Target: a density of 2.802 g/cm³ for SiO2 (C2/c), within 0.004 g/cm³. The biaxial strain in the (001) plane is varied. Runs use PET-OMat-S in UPET. Runs are available only at 0, +0.75, +1.5 and +2.25 %.

Run 1 at +0.75 % gives 2.769 g/cm³.

So far the value is too low. The search moves to 0 % because stretching a crystal usually lowers its density. Result: 2.802 g/cm³. This meets the target of 2.802 g/cm³. No further runs.